The question: at which pressure does the density of Co2Ni2RuSi10 (R3m) reach 5.256 g/cm³, within 0.006 g/cm³? Calculations with PBEsol in SIESTA 5.4.2 answer it. Only the settings 0, 1.5, 3 and 4.5 GPa are open to us.

First run: at 0 GPa, the result is 5.172 g/cm³. At this point the value is too low. A known fact helps here: pressure raises the density. It points the search toward 3 GPa. The value for 3 GPa is 5.257 g/cm³.

This falls within the tolerance. No further runs are needed. An interpolation between runs places exactly 5.256 g/cm³ at about 2.96 GPa.